The search concerned Bi2TeSe2 (single layer): at which biaxial strain in its plane would its maximum zone-centre phonon frequency without LO shift be 185 cm⁻¹, within 1 cm⁻¹? It was carried out with LDA in CP2K. Calculations could be performed at -2, -1, 0, +1 and +2 %, and at these settings alone.

At 0 %, the first calculation yielded 176 cm⁻¹. As the result lay below the target and the direction was not yet known, a second run was made at +2 %. This gave 167 cm⁻¹. The last two runs, joined by a straight line, pointed to about -2.0 %. The next run was therefore made at -2 %, the nearest setting available, and gave 185 cm⁻¹. With 185 cm⁻¹ at -2 %, the target was met, and no further runs were needed. The search had taken three runs.